The question here is which thickness of a film with (110) faces brings the electron affinity of InAgSe2 (I-42d) to 4.1 eV, with a tolerance of 0.1 eV. The runs were done with r2SCAN in VASP. Runs are possible only at the following settings: 6.4, 8.6, 10.7 and 12.9 Å.

The search begins with a run at 8.6 Å, which gives 4.5 eV. The result lies too high. A single run shows no direction, so we add one at 10.7 Å, giving 4.6 eV. That moved away from the target. We go to the other side instead, to 6.4 Å, and get 4.2 eV. That is close enough to the target of 4.1 eV, and the search stops.